We seek the strain along [0001] under uniaxial stress at which BN (wurtzite) has a minimum direct gap of 9.94 eV. A deviation of 0.01 eV is accepted. The minimum direct gap is calculated with HSE06@PBE, using GPAW 26.7.0. The structures used here come from an earlier relaxation with PBEsol. The choice of setting is limited. A run can be made at 0, +0.5, +1 and +1.5 % only.

The search starts at 0 %, which gives 9.99 eV. The value from the first run is too high. That run used the outermost setting, so nothing lies further in that direction. We therefore turn to +0.5 %, and obtain 9.98 eV.

The value approached the target without reaching it. We therefore go on to +1 %, which yields 9.94 eV. The target of 9.94 eV is thus met. The search required three runs.